### Selection of crystals of space group P3m1 by mean nearest-neighbour distance

Question: which of 10 crystals of space group P3m1 has a mean nearest-neighbour distance of 2.677 Å, within 0.030 Å? Method: PBE+D3(BJ) in VASP, one candidate per run.

For all candidates, the mean atomic mass is known in advance. It is listed here.

```
candidate    mean atomic mass (u)
Ga3B3AsN5                      32
In4TeSe2S                      97
ScCuBi2Se5                    102
Hf2TeSeS2                     105
Ga8Te3Se3S2                    78
Hf3V2Te2Se8                   102
LaAlO3                         43
HfMoTeS3                       83
Zr3Te4Se2                     105
Nb2TeSe3                       92
```

The choice is guided by earlier results for crystals of space group P3m1. In these, a higher mean atomic mass mostly comes with a larger mean nearest-neighbour distance.

The first candidate is HfMoTeS3. Its mean nearest-neighbour distance comes out at 2.531 Å. The result is below the target. The next candidate should have a higher mean atomic mass. In4TeSe2S, at 97 u, gives 2.681 Å. The crystal meets the target. No further candidates are needed.